**Finding the strain along [1-100] under uniaxial stress that gives BN (P6_3/mmc) the wanted minimum direct gap**

The task here is to find the strain along [1-100] under uniaxial stress at which BN (P6_3/mmc) has a minimum direct gap of 3.325 eV, allowing 0.005 eV either way. The calculations use GFN1-xTB in tblite. For this question, I am limited to -1.5, -0.75, 0, +0.75 and +1.5 %.

At -1.5 % the calculation gives 3.398 eV.

At the extreme setting I started from, the result was too high. With just one direction left open, 0 % is next, and it gives 3.346 eV.

A linear estimate based on the last two runs gives about +0.61 %. Since +0.75 % is the nearest setting available, I run it and find 3.325 eV.

That meets the target: at +0.75 % the value is 3.325 eV.